This search determines the biaxial strain in the (010) plane that brings the mean nearest-neighbour distance of W3MoSi8 (P2/m) to 2.59 Å (tolerance 0.01 Å). Each run is a PBEsol calculation in the unnamed plane-wave code. Runs are available only at -3.6, -2.4, -1.2 and 0 %.

The first run, at −2.4 %, gives 2.53 Å. The result so far is too low. Since stretching a crystal usually moves its atoms apart, the next run uses −1.2 %, which gives 2.56 Å. A straight line through the last two runs reaches the target at about 0.0 %. The nearest available setting, 0 %, gives 2.59 Å. This is within the tolerance, and the search ends.